At which biaxial strain in the (010) plane does the density of AlIn6As6P (Cm) come to 5.230 g/cm³, within 0.010 g/cm³? Calculations with r2SCAN in VASP are used to answer this. Calculations are available only at the following settings: -1, 0, +1 and +2 %.

A first calculation at +2 % gives 5.083 g/cm³.

It is known that stretching a crystal usually lowers its density. With the current value too low, the next run therefore uses +1 % and returns 5.154 g/cm³.

The last two runs, joined by a straight line, point to about -0.1 %. The nearest setting that can be used is 0 %, giving 5.225 g/cm³.

The result agrees with the target of 5.230 g/cm³ within the tolerance, so the search stops here.